## Finding the biaxial strain in the (100) plane that gives Ba2TiTaO6 (P4/mmm) the wanted volume per atom

For Ba2TiTaO6 (P4/mmm), I'm looking for the biaxial strain in the (100) plane that gives a volume per atom of 14.119 Å³ ± 0.040 Å³, using PET-OMat-S in UPET. The settings we could run are -2, -1, 0, +1 and +2 %. Nothing in between was computed.

First run at 0 %: 13.701 Å³.

Stretching a crystal usually gives it more volume. Given that the value is too low, +2 % is the sensible next setting, and it gives 14.096 Å³.

That is within the tolerance, so the search stops here.